Which biaxial strain in the (111) plane gives HfN (rock salt) the density we want

At what biaxial strain in the (111) plane does the density of HfN (rock salt) come to 14.12 g/cm³ (within 0.03 g/cm³)? To find out, we ran PBEsol calculations in VASP. Only a fixed set of settings is available for runs, namely 0, +1.2, +2.4 and +3.6 %.

The first result, at +2.4 %, is 13.76 g/cm³. The value so far is too low. Since stretching a crystal usually lowers its density, the next setting to try is +1.2 %, and it gives 13.95 g/cm³. From a straight line through the last two points, the target should be at roughly +0.1 %. At 0 %, the nearest setting, we get 14.12 g/cm³. That lands within the tolerance, so we are done after three runs.